The task is to locate the pressure at which GaAlN2 (P3m1) reaches a density of 4.82 g/cm³, with a tolerance of 0.01 g/cm³. Calculations were done with PBEsol in VASP. Only the following settings can be checked: 0, 3, 6, 9 and 12 GPa.

Starting at 12 GPa yields 5.01 g/cm³.

The value so far is too high. Since pressure raises the density, the next run moves to 9 GPa, which gives 4.95 g/cm³.

From the last two points, a linear estimate places the target at about 2.5 GPa. The run at 3 GPa, the closest setting, returns 4.81 g/cm³.

The result meets the target (4.82 g/cm³) within tolerance. Search complete.